# Tuning the band gap of Mg2P2O7 (C2/m) by biaxial strain in the (001) plane

For Mg2P2O7 (C2/m), I need the biaxial strain in the (001) plane that brings the band gap to 5.342 eV, within 0.020 eV. The runs use PBEsol in GPAW. The available settings are -1.6, -0.8, 0, +0.8 and +1.6 %, and nothing in between.

I begin with 0 % and get 5.497 eV. Too high, direction unknown. I try +0.8 % and get 5.401 eV. From a straight line through the last two runs: about +1.29 %. Next run at +1.6 %, the closest I can use. Result: 5.305 eV. The results for +0.8 % and +1.6 % lie on either side of 5.342 eV, and these two settings are neighbours. Both are outside the tolerance, so the search stops here. +1.6 % comes closest, with 5.305 eV. A linear estimate gives +1.29 % for the target.